**Search among point defects in crystals that contain selenium for a target change in volume per atom**

The aim is to find, among 15 point defects in crystals that contain selenium, one with a change in volume per atom of −0.974 %, within 0.200 %. Candidates are calculated one by one with PBE+D3(BJ) in VASP.

Candidates and their distance to the site's neighbours, from prior calculations:

| candidate | crystal structure | defect | mean distance to neighbours (Å) |
|---|---|---|---|
| Mo2TeSe3 | P3m1 | Ta-doped, cell of 24 atoms | 2.5691 |
| WMo3Se5S3 | P3m1 | 11.1% N | 2.0216 |
| W2Se3S | C2/m | 8.33% Cl | 2.5097 |
| TaNbSe2S2 | P3m1 | As-doped, cell of 24 atoms | 2.5651 |
| NbMoSe4 | P-6m2 | V-doped, cell of 24 atoms | 2.4933 |
| ScAsTeSe2 | R3m | Bi-doped, cell of 35 atoms | 2.8224 |
| NbSe2 | CdI2 type | 11.1% Bi | 2.7847 |
| BiSbSe3 | R3m | Pb-doped, cell of 35 atoms | 3.0348 |
| Sn4Se7S | P3m1 | I-doped, cell of 36 atoms | 3.0792 |
| Bi6TeSe5 | P3m1 | S-doped, cell of 36 atoms | 2.7592 |
| Mo2Se3S | P3m1 | 25% Nb | 2.5692 |
| Mo4SeS7 | Pm | Re-doped, cell of 24 atoms | 2.3922 |
| W3MoSe4S4 | P-6m2 | 25% P | 2.4165 |
| ScSbTe2Se | R3m | Bi-doped, cell of 35 atoms | 3.0075 |
| Hf4Te3Se5 | Cm | 20% P | 2.5610 |

Earlier results for point defects in crystals that contain selenium show that those with a larger distance to the site's neighbours mostly have a larger change in volume per atom. This guides the choice.

The search starts with Re-doped Mo4SeS7, which gives −0.651 %. The value is above the target, so WMo3Se5S3 with 11.1% N comes next. Its distance to the site's neighbours, 2.0216 Å, is smaller, and its result is −1.071 %. This crystal meets the criterion, so no further candidates are checked.